Matching a wanted effective hole mass within crystals that contain calcium

Among 12 crystals that contain calcium, we look for one with an effective hole mass of 1.2 mₑ, within 0.1 mₑ. Each candidate is calculated in turn with LAK in VASP. A relaxation with PBEsol preceded these calculations and fixed the structures. Earlier calculations give the band gap of each candidate:

```
candidate,structure,band gap (eV)
BaCaBr2F2,R3m,5.25
CaLi4Se2I2,P4/mmm,2.91
CaMoSnO6,P312,2.50
CaPb3Se2S2,P4/mmm,0.82
Ca6As3P,R-3m,1.37
Ca3BiPO8,R3m,2.06
CaH12Cl2O6,P321,5.60
Ca2TiSnO6,P4/mmm,2.46
CaLi2PbO4,I-42m,2.15
CaH12Br2O6,P321,4.68
Ca5Te4O,I4/mmm,1.59
CaZn3O4,P3m1,1.67
```

Earlier results for crystals that contain calcium show that those with a larger band gap mostly have a larger effective hole mass. This guides the choice among the candidates.

1. The first candidate is CaLi2PbO4, with an effective hole mass of 3.6 mₑ.
2. This is too high, so a crystal with a smaller band gap is next: CaPb3Se2S2, with 0.82 eV. It gives 0.1 mₑ.
3. Based on a straight line through the last two values, the target lies at a band gap of approximately 1.24 eV. The closest candidate not yet calculated is Ca6As3P, at 1.37 eV, and its result is 0.8 mₑ.
4. The last two results, joined by a straight line, reach the target at a band gap of about 1.68 eV. Next comes CaZn3O4, the closest left at 1.67 eV, which gives 1.2 mₑ.

This result lies within the tolerance, which identifies the crystal being searched for.